The question here is which of 12 crystals of space group P4/mmm has a Debye temperature of 235.47 K, within 20.00 K. We calculate the Debye temperature one candidate at a time, with r2SCAN in VASP. From earlier calculations, the volume per atom of every candidate is already known:

| candidate | volume per atom (Å³) |
|---|---|
| WS2O | 20.804 |
| SrCaO2 | 15.695 |
| NaLaAsI | 31.426 |
| CsGeI2Cl | 37.895 |
| Zr3Pd5 | 17.585 |
| VGa | 13.735 |
| CdHgS2 | 20.759 |
| Zr2BC | 13.850 |
| TiVN2 | 9.093 |
| HgPbTe2 | 31.778 |
| KLaZr2O6 | 14.118 |
| NiIr | 12.455 |

Earlier results for crystals of space group P4/mmm show that those with a larger volume per atom mostly have a lower Debye temperature. This guides which candidate to try next. First up is VGa. The calculation gives a Debye temperature of 442.73 K. The result is above the target. Next is WS2O, whose volume per atom is larger at 20.804 Å³, and it comes out at 431.08 K. We need to come down, so we try HgPbTe2, whose volume per atom of 31.778 Å³ is larger. The calculation gives 142.26 K. From the last two results, a linear estimate gives a volume per atom of about 28.236 Å³. NaLaAsI, at 31.426 Å³, is the closest remaining candidate, and the calculation gives 242.56 K. The result lies within the tolerance, which makes this crystal the answer.